In this part we want to find which of 10 tin vacancies has a defect formation energy of 5.0 eV, within 0.3 eV. The defect formation energy is calculated for one candidate at a time with PET-OMat-S+D3(BJ) in UPET 0.3.1. Earlier calculations give us the outward shift of the neighbours of each candidate, listed in the following table.

```
candidate   crystal structure                                      defect  mean outward shift of neighbours (Å)
TiSn3Se4S4               P3m1  Sn vacancy (site 1 of 3), cell of 47 atoms                                 −0.05
SiGe3Sn2N8                R3m  Sn vacancy (6-fold site), cell of 27 atoms                                  0.02
Ge5Sn3                   P3m1  Sn vacancy (site 1 of 3), cell of 31 atoms                                 −0.49
Pt2Sn2SeS7               P3m1  Sn vacancy (next to 6 S), cell of 35 atoms                                 −0.08
Si2GeSn3N8                 Pm  Sn vacancy (site 2 of 3), cell of 27 atoms                                  0.03
Cu2ZnSnS4               I-42m                Sn vacancy, cell of 31 atoms                                 −0.23
ZrHfSnSe6                P3m1                Sn vacancy, cell of 35 atoms                                 −0.07
Ba3ZrSn2O9              P-3m1                Sn vacancy, cell of 44 atoms                                  0.13
CdSnO3                    R32                Sn vacancy, cell of 29 atoms                                  0.19
Sn4Se7S                    Pm  Sn vacancy (site 1 of 4), cell of 23 atoms                                 −0.40
```

Among tin vacancies, earlier results show that a higher defect formation energy is mostly found where the outward shift of the neighbours is larger. This guided our choice.

1. For the Sn vacancy in CdSnO3, our first candidate, we get a defect formation energy of 10.6 eV.
2. Since this is too high, the next candidate should have a smaller outward shift of the neighbours. We chose the Sn vacancy in Cu2ZnSnS4 (−0.23 Å) and got 3.6 eV.
3. A linear estimate based on the last two results gives an outward shift of the neighbours of about −0.15 Å. Of the remaining crystals, the Sn vacancy in Pt2Sn2SeS7 is closest at −0.08 Å, and its result is 5.0 eV.

This crystal fits the target of 5.0 eV, and the search ends after three runs.